A shear modulus of 28 GPa, to within 4 GPa, is wanted from among 14 crystals of four elements. The shear modulus is worked out in the unnamed plane-wave code with r2SCAN+D3(BJ), one crystal at a time. Earlier calculations give the mean nearest-neighbour distance of each candidate, as listed below.

| candidate | mean nearest-neighbour distance (Å) |
|---|---|
| AlInSbAs (P3m1) | 2.551 |
| ZrHf2PtS8 (P-1) | 2.473 |
| Mg2HfSiO6 (R3) | 1.871 |
| BiSbSe2S (P2/m) | 2.809 |
| Ga4TeSe2S (P3m1) | 2.451 |
| SiGeSn2O8 (P2/m) | 1.871 |
| LaYI2O2 (Imma) | 2.647 |
| YSc2AlN4 (I4/mmm) | 2.136 |
| Ga4TeSe2S (Cm) | 2.437 |
| YScInN3 (P3m1) | 2.311 |
| Ga4Te2SeS (Cm) | 2.456 |
| BiSb3Se4S2 (Pm) | 2.703 |
| Zn2Ge2AsP3 (C2) | 2.341 |
| ScGaAu2S4 (P-3m1) | 2.335 |

Earlier results suggest a rule for crystals of four elements. Those with a larger mean nearest-neighbour distance mostly show a lower shear modulus, and the next candidate is picked accordingly.

For LaYI2O2, the first candidate, the shear modulus is 23 GPa. Too low. The next candidate should have a smaller mean nearest-neighbour distance, so AlInSbAs (2.551 Å) is tried. It gives 30 GPa. This crystal is the one sought. The search is complete after two runs.